We look for the biaxial strain in the (010) plane at which Ta2Co5Ir (Amm2) has a density of states near the Fermi level of 0.878 states/eV per atom. A deviation of up to 0.003 states/eV per atom is accepted. Each run is a PBEsol calculation with GPAW 26.7.0. The list of possible settings is fixed: -3.6, -2.4, -1.2 and 0 %. Runs at other settings are not possible.

The search begins at 0 %, with a result of 0.870 states/eV per atom.

The opening run used one end of the settings. Its value is below what we want. Only the settings on one side can help now. With -2.4 %, the result is 0.900 states/eV per atom.

A straight line through the last two points hits the target near -0.6 %. Running at -1.2 %, the closest setting, gives 0.878 states/eV per atom.

The result falls within the tolerance. The search is done, with three runs in total.